This section describes a search for the biaxial strain in the (001) plane at which the calculated density of SrTiO3 (cubic perovskite) equals 5.02 g/cm³ within 0.01 g/cm³. All runs used PBE as implemented in CP2K. Runs are available at -1, 0, +1 and +2 % and at no other settings.

Starting at 0 %, we obtain 4.95 g/cm³.

Given that stretching a crystal usually lowers its density, and that the value found so far is too low, the search continues at -1 %. The result there is 5.02 g/cm³.

With the target of 5.02 g/cm³ now matched within the tolerance, the search ends after two runs.